The aim here is to find the biaxial strain in the (100) plane that gives HfTi3N4 (P4/mmm) a volume per atom of 10.227 Å³ within 0.030 Å³. All calculations were done with PBE in VASP. Only -1.5, 0, +1.5 and +3 % can be used as settings.

A first run at +3 % results in 10.674 Å³. At this point the result was too high. It is known that stretching a crystal usually gives it more volume, so the next run used 0 % and gave 10.234 Å³. This falls within the tolerance, which ends the search after two runs.